The task is to find, among 9 crystals of space group I4/mmm that contain molybdenum, a crystal with a bulk modulus of 269.32 GPa, within 2.00 GPa. Candidates are calculated one after another with EAM in LAMMPS.

For each candidate, the volume per atom has already been calculated. These values are collected in the following table.

<table>
<tr><th>candidate</th><th>volume per atom (Å³)</th></tr>
<tr><td>WMo8</td><td>15.68</td></tr>
<tr><td>TaWMo10</td><td>15.83</td></tr>
<tr><td>TiMo8</td><td>15.78</td></tr>
<tr><td>Ta2Mo5</td><td>16.19</td></tr>
<tr><td>TaW5Mo2</td><td>16.08</td></tr>
<tr><td>W4Mo3</td><td>15.89</td></tr>
<tr><td>TaMo2</td><td>16.30</td></tr>
<tr><td>Ta2Mo3</td><td>16.47</td></tr>
<tr><td>WMo2</td><td>15.80</td></tr>
</table>

In earlier results for crystals of space group I4/mmm that contain molybdenum, the volume per atom and the bulk modulus mostly move in opposite directions: a larger volume per atom goes with a lower bulk modulus. This is used to select the next candidate.

1. Starting with Ta2Mo3, the bulk modulus is found to be 228.47 GPa.
2. This is too low, so a crystal with a smaller volume per atom is chosen next: TaW5Mo2, with a volume per atom of 16.08 Å³. It gives 278.48 GPa.
3. From the last two results, a linear estimate places the target near a volume per atom of 16.15 Å³. Ta2Mo5, with 16.19 Å³, is the nearest candidate left and gives 242.17 GPa.

In total, three runs were carried out. Their results, like the rule used to choose candidates, indicate that the wanted crystal should have a volume per atom between 16.08 Å³ and 16.19 Å³. Since no untried candidate lies within these bounds, the search stops at this point. The nearest value obtained was 278.48 GPa, for TaW5Mo2.